For GaS (P6_3/mmc), we ask which strain along [1-100] under uniaxial stress gives a minimum direct gap of 1.478 eV, with a tolerance of 0.010 eV, and answer it with LDA (VWN) runs in FLEUR MaX-R8.1. Structural relaxation was done separately, with PBE+D3(BJ). Runs can be performed at -1.5, -0.75, 0, +0.75 and +1.5 %, but not at any intermediate setting.

We start at +0.75 %, which gives 1.347 eV. The result falls short of the target, and with one point the direction is unclear. At 0 % we obtain 1.417 eV. Drawing a straight line through the latest two points puts the target near -0.65 %. At -0.75 %, the closest setting, the result is 1.483 eV. The result falls within the tolerance, and no further runs are needed.